At what uniaxial strain along z does the pressure of Ga2O3 (corundum) reach -1.5 GPa, within 0.2 GPa? We answer this with calculations using PBEsol in the unnamed code. Only the following settings are available for runs: +0.75, +1.5, +2.25 and +3 %.

The run at +3 % comes first and gives -5.6 GPa. At this stage the value is too low. Physics helps with the next step: stretching a crystal lowers the pressure in it. We therefore choose +2.25 %, which gives -4.3 GPa. The linear estimate from the last two runs is about +0.63 %. The nearest setting we can use is +0.75 %, and it yields -1.5 GPa. That is within the tolerance, and the search is complete.